### Which of the tellurium-doped crystals has the wanted substitution energy?

We look for a crystal with a substitution energy of 2.959 eV, within 0.100 eV. There are 10 tellurium-doped crystals to choose from. Each candidate is calculated on its own, with r2SCAN in GPAW. For each candidate, the distance to the site's neighbours is known from earlier work. Here are the values.

```
candidate	crystal structure	defect	mean distance to neighbours (Å)
PdSe2	Pa-3	Te-doped, cell of 24 atoms	2.638
TlCl	Cmcm	Te-doped, cell of 24 atoms	3.265
Zn2PBr	P3m1	Te-doped, cell of 36 atoms	2.614
Ir2P	antifluorite	Te-doped, cell of 24 atoms	2.535
AlCuSe2	I-42d	Te-doped, cell of 32 atoms	2.559
Al3AsPN	P3m1	Te-doped, cell of 24 atoms	2.605
SrLiSb	Pnma	Te-doped, cell of 24 atoms	3.338
MgHgSe2	P6_3mc	Te-doped, cell of 32 atoms	2.758
TiSn3S8	R-3m	Te-doped, cell of 24 atoms	2.876
CaF2	fluorite	Te-doped, cell of 24 atoms	2.540
```

This rule holds for tellurium-doped crystals in earlier results: if the distance to the site's neighbours is larger, the substitution energy is mostly lower. It guides the search. The first candidate is Te-doped TlCl. The calculation gives 2.825 eV. The result is too low, so we go to a smaller distance to the site's neighbours. The next candidate is Te-doped TiSn3S8 (distance to the site's neighbours 2.876 Å). We get 0.842 eV. Against the rule of thumb, Te-doped TiSn3S8 moves us away from the target. The distance to the site's neighbours is clearly not all that counts. The search continues. Since the result is below target, Te-doped PdSe2 is chosen for its smaller distance to the site's neighbours of 2.638 Å. It gives 0.020 eV. Te-doped PdSe2 gives a result further from the target. This contradicts the rule of thumb. Other things besides the distance to the site's neighbours matter. We keep searching. Since the value is too low, we look for a smaller distance to the site's neighbours. Te-doped Ir2P has 2.535 Å, and its result is 2.978 eV. This value is close enough to 2.959 eV. We have found our crystal.